Which of the crystals that contain arsenic had the elastic constant C33 we wanted

Here the task was to find, among 12 crystals that contain arsenic, a crystal with an elastic constant C33 of 77 GPa (tolerance 5 GPa). We worked through them one by one with PBE calculations in GPAW.

Here is the mean nearest-neighbour distance for each candidate, as known from earlier calculations.

```
candidate	structure	mean nearest-neighbour distance (Å)
Al3AsP2	P3m1	2.40
BaCd2As2	P-3m1	2.89
Al3Sb2As	P3m1	2.59
CsY2AsC	P4mm	2.74
ZnGeAs2	I-42d	2.48
Ti2GaAs3	P-6m2	2.64
Al3As2P	P3m1	2.43
AlGaIn2As4	P-4m2	2.55
MoSiAs	P4/nmm	2.57
Sr2TlAsI2	P-6m2	3.34
TiTl2As2S6	P-3	2.47
Li3As	P6_3/mmc	2.56
```

For crystals that contain arsenic, earlier results suggested that when the mean nearest-neighbour distance was larger, the elastic constant C33 was mostly lower. That steered the choice.

We picked Al3As2P to start with, and it came out at 145 GPa.

Since the result was above the target, we moved to a larger mean nearest-neighbour distance and took CsY2AsC (2.74 Å), which gave 27 GPa.

Going by a straight line through the two latest results, we wanted a mean nearest-neighbour distance near 2.61 Å. That pointed to Al3Sb2As, with 2.59 Å, which gave 109 GPa.

Joining the last two results with a straight line, we put the target at a mean nearest-neighbour distance of roughly 2.65 Å. We took Ti2GaAs3, the closest one left at 2.64 Å, and got 81 GPa.

That matched 77 GPa, which made this the crystal we had been after.